To identify a crystal with a minimum direct gap of 1.992 eV (tolerance 0.200 eV) among 15 crystals of four elements, PBEsol calculations were run in Quantum ESPRESSO 7.5 for one candidate at a time. The table below gives the formation energy for each candidate, as obtained in previous calculations.

| candidate | structure | formation energy (eV/atom) |
|---|---|---|
| Zn4CdSe3S2 | R3m | −0.6808 |
| Hf2SiGeO8 | I-4m2 | −2.9684 |
| HfSiSn2O8 | P2/m | −2.3520 |
| ScGaIn2O6 | R3 | −2.1973 |
| YGa2In3N6 | Amm2 | −0.2314 |
| Sc4Al3GaN8 | Pm | −1.5204 |
| Y3Sc2Al3N8 | Cm | −1.5404 |
| MgGa2GeN4 | I-4 | −0.6316 |
| Y3Al3In2N8 | Cm | −0.9906 |
| Zr2SiGeO8 | P3m1 | −2.5923 |
| Ti2AlAuO6 | Pmm2 | −2.2850 |
| CsNa2ScF6 | I4/m | −3.1152 |
| ScGaB2N4 | P-42m | −0.7644 |
| GaInBP3 | P3m1 | −0.0270 |
| AlCdSbS | R3m | −0.4213 |

For crystals of four elements, previous results indicated that a higher formation energy was mostly accompanied by a smaller minimum direct gap. This trend was used to choose the next candidate.

1. Starting with Sc4Al3GaN8, we obtained 0.615 eV.
2. The result was too low, so a crystal with a lower formation energy was chosen next: HfSiSn2O8, with a formation energy of −2.3520 eV/atom. It gave 2.046 eV.

This value agreed with the target of 1.992 eV within the tolerance, and the crystal was taken as the one sought.